Calculations with PET-OMAD-S in UPET 0.3.1 are used to find which of 15 crystals of space group Pm that contain carbon reaches a Debye temperature of 634.96 K, within 20.00 K. We go through the candidates one by one.

The mean nearest-neighbour distance of each candidate has been calculated before. These results are collected below.

```
candidate	mean nearest-neighbour distance (Å)
ZrHfCN	2.26
Ti4Ta2NbMoC8	2.17
ZrSi7C8	1.90
Hf4Ti2C3N3	2.20
Si7SnC8	1.90
Zr5Hf3C2N6	2.26
WSiC2	1.92
TaNbC2	2.13
Hf6CN3	2.24
Si7C	2.13
Ta2WCN2	2.08
HfSi7C8	1.90
SiSnPbC	2.35
Si4GeSn2C5	1.99
Ta2VCN2	2.06
```

A trend from earlier results guides the choice. Among crystals of space group Pm that contain carbon, those whose mean nearest-neighbour distance is larger mostly have a Debye temperature that is lower.

We begin with SiSnPbC. Its Debye temperature comes out as 254.57 K. We are below the target, so the next crystal should have a smaller mean nearest-neighbour distance. Si4GeSn2C5 fits, with 1.99 Å, and gives 632.69 K. That is close enough to 634.96 K, and the search ends with this crystal.